### Search among crystals of space group P4/nmm for a given static permittivity

Search among 10 crystals of space group P4/nmm for a static permittivity of 9.95, within 1.00. Each candidate is calculated separately with PBEsol, using Quantum ESPRESSO 7.5.

The table gives the band gap of the candidates, taken from earlier calculations.

| candidate | band gap (eV) |
|---|---|
| BaAgTeF | 1.5 |
| SrIF | 4.3 |
| NaLiSe | 2.4 |
| LaCuSeO | 1.4 |
| LaClO | 4.0 |
| SrClF | 5.7 |
| PbIF | 1.8 |
| YClO | 4.9 |
| SrBrF | 5.0 |
| PbBrF | 2.5 |

Earlier results for crystals of space group P4/nmm show that those with a larger band gap mostly have a lower static permittivity. This guides the choice of the next candidate.

The first candidate is LaClO. Its static permittivity comes out at 15.37. To lower the result, YClO is taken next, with a larger band gap of 4.9 eV. It gives 16.76. Against expectation, YClO moved the result away from the target. The band gap alone does not determine the outcome. The search goes on. Since the value exceeds the target, we move to a larger band gap and take SrClF, whose band gap is 5.7 eV. The result is 8.80. Since the value is below the target, we move to a smaller band gap and take SrBrF, whose band gap is 5.0 eV. The result is 9.30. With 9.30, SrBrF fulfils the condition after four runs.